The task is to find, among 15 crystals that contain oxygen, one with a maximum zone-centre phonon frequency without LO shift of 1249.79 cm⁻¹ within 20.00 cm⁻¹. Candidates are calculated one after another using PET-MAD-S 1.6 in UPET.

The following table gives the mean nearest-neighbour distance for each candidate, as found in earlier calculations.

```
candidate   structure  mean nearest-neighbour distance (Å)
V2CuHO6            R3                               1.6761
CoCuSeO           R3m                               1.9889
Ta2NbBiO10       Amm2                               1.8928
InWO4            Cmmm                               1.9760
ScAl2InO6      P2_1/c                               1.8367
HfWO4            P2_1                               2.0338
HfSiO4       I4_1/amd                               1.7051
TaSbO5           I4mm                               1.8965
BaSrO2           R-3m                               2.6463
HfWO4              Pc                               2.0328
CaO         rock salt                               2.3992
HfWO4          P2_1/c                               2.0008
TiCrRu2O8        P2/m                               1.9098
AlAgTe2O8        P2/c                               1.9106
TaO2F          P4/mmm                               1.9550
```

Earlier results for crystals that contain oxygen show that those with a larger mean nearest-neighbour distance mostly have a lower maximum zone-centre phonon frequency without LO shift, and we use this to guide the choice.

The first candidate is HfWO4 (P2_1/c), whose maximum zone-centre phonon frequency without LO shift comes out at 703.60 cm⁻¹. Too low. A smaller mean nearest-neighbour distance should help, so V2CuHO6 is next, with a mean nearest-neighbour distance of 1.6761 Å. It gives 1253.06 cm⁻¹. This time the target is met: V2CuHO6 gives 1253.06 cm⁻¹. In total, two runs were needed.